# The volume per atom of crystals that contain sulfur and the closest match to a target

Which of 13 crystals that contain sulfur has a volume per atom of 28.414 Å³, within 0.400 Å³? The volume per atom is calculated with PBEsol in VASP, one candidate at a time.

For each candidate, the mean atomic mass is already available:

```
candidate	structure	mean atomic mass (u)
Pb5TeSe2S2	Amm2	138.6
Au2HgGeS4	I-42m	99.4
Zr4Hf2CS5	P3m1	74.5
Sn5Se3S2	C2/m	89.5
TaCu3Se2S2	Cmm2	74.2
Zn3Al3As2PS3	Cm	46.2
Cr2CuS4	spinel	42.3
Ba2Ni2S2OF2	I4/mmm	56.7
ZnBeS2	P6_3mc	34.6
Zn2SnPb2S5	R3m	82.4
Mg3WS6	Fm-3m	44.9
Mg2PbSe2S	P-3m1	74.3
TaNbAl2S8	C2	48.7
```

The search is guided by a trend seen in earlier results for crystals that contain sulfur: where the mean atomic mass is higher, the volume per atom is mostly larger as well. The search starts with Zr4Hf2CS5, which gives 16.387 Å³. Since the value lies below the target, Pb5TeSe2S2 is chosen next for its higher mean atomic mass of 138.6 u. It yields 28.505 Å³. The result lies within the tolerance, so this crystal is the one sought. The search took two runs.